The target is a volume per atom of 9.46 Å³ for Ga2O3 (R-3c), within 0.06 Å³. The setting to vary is the share of Ga replaced by Al. Each run uses r2SCAN in the unnamed plane-wave code. The available settings are 0, 25, 50, 75 and 100 %. No others can be used.

We start at 25 %. The result is 9.34 Å³. The value lies below the target. The direction is not yet known. So we try 50 %, which gives 9.04 Å³.

The step made things worse. We go the other way, to 0 %. This gives 9.64 Å³. The target 9.46 Å³ lies between the results for 0 % and 25 %. No setting exists between these two. Neither result is within the tolerance. The best available is 25 %, giving 9.34 Å³. A line through both results meets the target at roughly 15 %.

Each run described above appears once in the next table. The rows follow the order of the calculations.

```
share replaced (%)  volume per atom (Å³)
25                                  9.34
50                                  9.04
0                                   9.64
```